## The elastic constant C44 of crystals with the spinel structure that contain selenium: a search for a given value

Of 10 crystals with the spinel structure that contain selenium, the aim was to identify one with an elastic constant C44 of 16.18 GPa, to within 0.80 GPa. The elastic constant C44 was obtained with MACE-MPA-0 in MACE, candidate by candidate.

The table below lists the formation energy of the candidates, as obtained in earlier calculations.

```
candidate  formation energy (eV/atom)
V2ZnSe4                         -0.66
ZnFe2Se4                        -0.34
CaMn2Se4                        -0.77
CaY2Se4                         -1.89
CaFe2Se4                        -0.50
LiTi2Se4                        -1.15
Zr2AuSe4                        -1.04
CaNi2Se4                        -0.48
ZnCo2Se4                        -0.39
MgCr2Se4                        -0.73
```

Previous results for crystals with the spinel structure that contain selenium indicated that the formation energy and the elastic constant C44 mostly rose together, with a higher formation energy usually meaning a higher elastic constant C44. This informed the selection.

For the first candidate, LiTi2Se4, the calculation gave an elastic constant C44 of 21.31 GPa. This was too high, so a crystal with a lower formation energy was tried next: CaY2Se4, with a formation energy of -1.89 eV/atom. It gave 16.48 GPa. This crystal met the target within the tolerance, which concluded the search after two runs.